Using the unnamed code with HSE06, a series of runs for HfO2 (P4_2/nmc) was made to locate the share of Hf replaced by Co that gives a gap between filled and empty levels of 2.1 eV to within 0.1 eV. Runs are restricted to 0, 6.25, 12.5 and 25 %.

Starting at 6.25 %, the calculation yields 2.5 eV. With the result too high and no direction yet known, a second calculation at 12.5 % gives 2.4 eV. Joining the last two runs by a straight line gives an estimate of about 31.2 %, and the closest setting that can be used, 25 %, gives 2.1 eV. That is close enough to 2.1 eV, and the search concludes after three runs.